We determine, through calculations with PBEsol in VASP, the biaxial strain in the (100) plane at which the volume per atom of TaWMo2Si8 (Pmmm) equals 13.72 Å³ within 0.02 Å³. Runs were possible at -0.75, 0, +0.75 and +1.5 % and at no other settings, which limits the question to these points.

The search opens with a run at +1.5 %, which gives 13.85 Å³. The value so far was too high. Because stretching a crystal usually gives it more volume, the next run used 0 %, which gave 13.58 Å³. A linear estimate from the last two runs points to about +0.78 %, so we run at +0.75 %, the closest available setting, and obtain 13.71 Å³. This lies within the tolerance, so the search ends here.